The question here is at which pressure the band gap of ZnCd2F6 (Immm) reaches 3.079 eV, within 0.020 eV. We answer it with rev-vdW-DF2 calculations in VASP. Runs can be done at 0, 3, 6 and 12 GPa, but not at any setting in between or beyond.

At 0 GPa, the first result is 2.894 eV.
The value from the first run, taken at one end of the settings, is too low. Settings on one side are all that is left to try. Next comes 6 GPa, giving 3.077 eV.
This lies within the tolerance, and we stop here after two runs.